This search covers 10 crystals of three elements. It seeks an effective hole mass of 0.646 mₑ (tolerance 0.100 mₑ) and calculates it with revPBE in SIESTA 5.4.2 for one candidate at a time. Structures were relaxed beforehand with PBE. Candidates and their band gap, known from earlier calculations:

| candidate | structure | band gap (eV) |
|---|---|---|
| YCrO3 | R3c | 1.66 |
| Si7SnC8 | P3m1 | 0.91 |
| TiWO5 | Pmn2_1 | 1.16 |
| Sr2Ta2O7 | Fd-3m | 1.52 |
| CdPbS2 | R3m | 1.27 |
| ZrTi3O8 | Cm | 2.83 |
| CsRbI2 | R-3m | 4.14 |
| Sc2AlN3 | C2/m | 0.47 |
| MgGeO3 | C2/c | 2.56 |
| TiSiO4 | I4_1md | 1.54 |

The choice is guided by earlier results for crystals of three elements: where the band gap is larger, the effective hole mass is mostly larger as well.

1. For Sc2AlN3, the first candidate, the result is 0.420 mₑ.
2. To bring the value up, Si7SnC8 follows, whose band gap of 0.91 eV is larger. Result: 0.602 mₑ.

This crystal is the one looked for, found after two runs.